**Picking a crystal by minimum optical phonon frequency from among crystals of space group Pnnm**

Our goal is to find, among 10 crystals of space group Pnnm, a crystal with a minimum optical phonon frequency of 29.31 cm⁻¹, to within 3.00 cm⁻¹. The minimum optical phonon frequency is calculated with MACE-MPA-0 in MACE 0.3.16, one candidate at a time. For every candidate we already know the mean atomic mass, listed below.

| candidate | mean atomic mass (u) |
|---|---|
| MgNb2S4 | 48.34 |
| RuSb2 | 114.86 |
| OsAs2 | 113.36 |
| LaAuSe2 | 123.46 |
| LaAuS2 | 100.00 |
| MgSi2B2 | 20.42 |
| CuAuSn2 | 124.48 |
| MgGe2B2 | 38.24 |
| CoPdSn2 | 100.69 |
| FeP2 | 39.26 |

To choose the next candidate, we lean on earlier results for crystals of space group Pnnm, which show that those with a higher mean atomic mass mostly have a lower minimum optical phonon frequency.

We start with CoPdSn2, and its minimum optical phonon frequency comes out as 33.19 cm⁻¹.

The result exceeds the target. The next choice, OsAs2, has a higher mean atomic mass of 113.36 u and gives 116.31 cm⁻¹.

OsAs2 doesn't follow the rule of thumb, since its result lies further from the target. So there is more to it than the mean atomic mass. Since the result is above the target, I picked a crystal with a higher mean atomic mass, CuAuSn2 with 124.48 u, and got 25.05 cm⁻¹.

If we draw a straight line through the last two points, the target sits near a mean atomic mass of 123.96 u. The nearest remaining candidate is LaAuSe2, at 123.46 u, which gives 29.66 cm⁻¹.

So this crystal is the one we wanted, and we are done.